## Sifting through crystals of space group Fm-3m in pursuit of a given volume per atom

Here the search runs over 12 crystals of space group Fm-3m: the aim is a volume per atom of 24.672 Å³, within 0.900 Å³, and each candidate is calculated on its own with PBE in the unnamed code.

The table below gives the mean atomic mass, already known, for each of the candidates.

<table>
<tr><th>candidate</th><th>mean atomic mass (u)</th></tr>
<tr><td>Au</td><td>196.97</td></tr>
<tr><td>NaYCl6</td><td>40.57</td></tr>
<tr><td>ScInF6</td><td>34.22</td></tr>
<tr><td>Sc3Cr</td><td>46.72</td></tr>
<tr><td>Be2C</td><td>10.01</td></tr>
<tr><td>MnH4</td><td>11.79</td></tr>
<tr><td>Mn3Sn</td><td>70.88</td></tr>
<tr><td>MgCl6</td><td>33.86</td></tr>
<tr><td>MoH6</td><td>14.57</td></tr>
<tr><td>SiS3</td><td>31.07</td></tr>
<tr><td>W3Mo</td><td>161.87</td></tr>
<tr><td>Y3Ge6S</td><td>73.46</td></tr>
</table>

Previous results for crystals of space group Fm-3m suggest a useful rule: where the mean atomic mass is higher, the volume per atom is mostly larger too. The search makes use of this.

1. Beginning with SiS3, we obtain a volume per atom of 15.542 Å³.
2. Since the value is below the target, a crystal with a higher mean atomic mass comes next. Y3Ge6S, whose mean atomic mass is 73.46 u, yields 24.839 Å³.

That settles it: this is the crystal that meets the target of 24.672 Å³.